The question is at which pressure the lattice parameter a of HgPbTe2 (R-3m) comes to 4.3765 Å to within 0.0050 Å. It is answered by calculations with r2SCAN in VASP. Only the settings 0, 1, 2 and 4 GPa are available for the calculations.

Starting at 0 GPa, the calculation yields 4.4807 Å. At this stage the result is too high, and pressure usually shortens the lattice parameters. Setting 1 GPa is therefore run next. It gives 4.4506 Å. Drawing a straight line through the two latest results puts the target near 3.5 GPa, so the next run is at 4 GPa. It gives 4.3767 Å. This meets the target of 4.3765 Å within the tolerance, and the search stops here.